## Matching a target shear modulus within a set of crystals of four elements

Among 15 crystals of four elements, one with a shear modulus of 52.6 GPa, within 3.0 GPa, was searched for by calculating candidates one by one with PET-OMat-S in UPET.

The volume per atom of each candidate, known from earlier calculations, is listed in the following table.

| candidate | structure | volume per atom (Å³) |
|---|---|---|
| Zn5Hg2Te6S | R3m | 30.17 |
| Ta3NbN4O4 | Cm | 13.81 |
| Sr4Ca2Li3Pt3 | P1 | 31.23 |
| Cd2WGeO6 | R3 | 14.17 |
| GeSn4Te4S | R3m | 30.70 |
| Cs2Mg2BiSb | P4mm | 38.75 |
| Zr3Hf3C2N2 | Pm | 14.80 |
| MgCd2HgS4 | I-42m | 25.53 |
| ZnBe3SeS3 | R3m | 16.59 |
| Ni2Pd2PtSi3 | Pm | 13.98 |
| SrTiBePb2 | P4/nmm | 24.89 |
| NiAgAsCl | R3m | 18.52 |
| Hf4Al2CN | P-3m1 | 16.28 |
| Y2ScInN4 | C2/m | 13.53 |
| Al4SbAsP2 | Pmm2 | 23.61 |

Earlier results for crystals of four elements show that those with a larger volume per atom mostly have a lower shear modulus, and this trend guided the choice of candidates. Starting with Al4SbAsP2, we obtain a shear modulus of 38.6 GPa. Next, NiAgAsCl was chosen for its smaller volume per atom of 18.52 Å³, since the previous value was too low. It yields 13.1 GPa. Contrary to expectation, NiAgAsCl brought the result further away. Other factors besides the volume per atom play a role, and the search goes on. With the value below the target, we turned to Y2ScInN4, whose volume per atom is smaller at 13.53 Å³, giving 98.2 GPa. From the last two results, a straight line meets the target at a volume per atom of roughly 16.20 Å³. Among those left, Hf4Al2CN is nearest with 16.28 Å³, and its result is 94.5 GPa. With the value above the target, we turned to ZnBe3SeS3, whose volume per atom is larger at 16.59 Å³, giving 51.1 GPa. This crystal is therefore the one sought, and the search ended after five runs.